Calculations with PBE+D3 in CP2K were made, one candidate at a time, to find which of 12 crystals that contain aluminium reached an effective electron mass of 0.19 mₑ, within 0.01 mₑ. Prior to these calculations, PBE had been used to relax the crystal structures.

For each candidate, the band gap from earlier calculations is collected in the table below.

| candidate | structure | band gap (eV) |
|---|---|---|
| AlGa4In3P8 | Pm | 1.0 |
| AlInO3 | Cc | 2.2 |
| AlGaInN3 | P3m1 | 0.8 |
| LaAlO3 | R-3c | 4.0 |
| AlGaIn2Se6 | Cm | 0.5 |
| AlInBAs2P | C222_1 | 0.5 |
| LuAl3O6 | R3 | 4.8 |
| Al2Ga2Sb3As | C2 | 0.3 |
| AlGa5N6 | R3 | 2.1 |
| AlGa3O6 | Cm | 2.4 |
| Al6GaAs6N | Imm2 | 1.0 |
| Al2Ga2InAs5 | Cm | 0.5 |

Earlier results for crystals that contain aluminium showed that those with a larger band gap mostly had a larger effective electron mass, and this guided the choice of candidates. The search began with LuAl3O6, which gave 0.37 mₑ. This was too high, so a crystal with a smaller band gap was tried next: LaAlO3, with a band gap of 4.0 eV. It gave 0.69 mₑ. Contrary to the rule of thumb, LaAlO3 moved the result away from the target. The band gap evidently did not decide the outcome on its own, and the search went on. Since the result was too high, the next candidate was chosen with a smaller band gap. This was Al2Ga2Sb3As (0.3 eV), which gave 0.03 mₑ. The result was too low. A candidate with a larger band gap was therefore chosen, AlGa5N6 at 2.1 eV, and it gave 0.19 mₑ. It was thus the crystal the search had aimed at, and no further candidates were examined.